Which biaxial strain in the (001) plane brings the volume per atom of Sn (diamond) to 34.623 Å³, within 0.030 Å³? Calculations with PBEsol, done in VASP 6.6.1, settle this. Runs are possible only at -1, -0.5, 0, +0.5 and +1 %.

Run 1 is at 0 %. It gives 34.960 Å³. The value so far is too high. Since stretching a crystal usually gives it more volume, the next setting is -0.5 %. It gives 34.793 Å³. Drawing a straight line through the last two results points to about -1.01 %. The next run is at -1 %, the nearest possible. It gives 34.627 Å³. This matches 34.623 Å³ within the tolerance. The search stops after three runs.